### Finding the strain along [1-100] under uniaxial stress at which TaWC2 (R-3m) reaches a target volume per atom

For TaWC2 (R-3m), where does the volume per atom hit 10.80 Å³, to within 0.01 Å³, as we vary the strain along [1-100] under uniaxial stress? We find out with PBE in VASP. Now, runs can be done at -1.2, 0, +1.2 and +2.4 %, but not at any other setting.

First we try +2.4 %. That gives 10.97 Å³.

What we have so far is too high. Physics helps here: stretching a crystal usually gives it more volume. Following that, the next setting is 0 %, and it gives 10.86 Å³.

A straight line through the last two runs reaches the target at about −1.3 %. The nearest setting we can use is −1.2 %, and it gives 10.80 Å³.

That is within the tolerance of the target, so the search stops here.